How to find the biaxial strain in the (11-20) plane that gives YSc2In2N5 (R-3m) a wanted in-plane stress

Here we search for the biaxial strain in the (11-20) plane that gives YSc2In2N5 (R-3m) an in-plane stress of 2.080 GPa, with a tolerance of 0.300 GPa, by running MACE-MPA-0 calculations in MACE 0.3.16. Runs are available at -1, -0.5, +0.5 and +1 % and at no other settings.

A first calculation at +0.5 % yields 1.547 GPa.

The result is too low, and more stretching needs more tensile stress. Following that, we choose +1 % for the next run and obtain 3.030 GPa.

None of the available settings gives a result within the tolerance. The target of 2.080 GPa falls between the results for +0.5 % and +1 %, which are neighbours. The closest is +0.5 %, with 1.547 GPa. Linear interpolation between the two results suggests the target would be met at about +0.68 %.